**A target maximum atomic spin moment among crystals of space group P4/mmm**

Goal: among 15 crystals of space group P4/mmm, find one whose maximum atomic spin moment is 3.6 μB within 0.1 μB. Method: r2SCAN calculations in GPAW, one candidate after another. The crystal structures were relaxed beforehand with a different method, PBEsol.

Earlier calculations give the density of states near the Fermi level of each candidate, as listed below.

| candidate | DOS within 0.2 eV of the Fermi level (states/eV per atom) |
|---|---|
| FePd | 0.57 |
| FeCo2Pd | 0.74 |
| TaCo7 | 0.69 |
| LaMnGa2 | 0.49 |
| FeNiPdPt | 0.57 |
| FeCo2Pt | 0.71 |
| Al2CoPt | 0.26 |
| GaCo4Ni3 | 0.82 |
| SrFeO2 | 0.30 |
| GaFe3Co4 | 0.18 |
| Fe5Co2NiPt2 | 0.59 |
| Ti2CoMo | 0.98 |
| NbFeSn2O6 | 0.11 |
| FeNi | 0.55 |
| NiPt | 1.01 |

For crystals of space group P4/mmm, earlier results give a useful rule: when the density of states near the Fermi level is higher, the maximum atomic spin moment is mostly smaller. The choice below follows this rule.

The first calculation is for FeNiPdPt and gives 3.3 μB. The result is below the target. The next choice is a crystal with a lower density of states near the Fermi level: LaMnGa2, at 0.49 states/eV per atom. It gives 3.6 μB. This crystal meets the target of 3.6 μB within the tolerance. The search ends here, after two runs.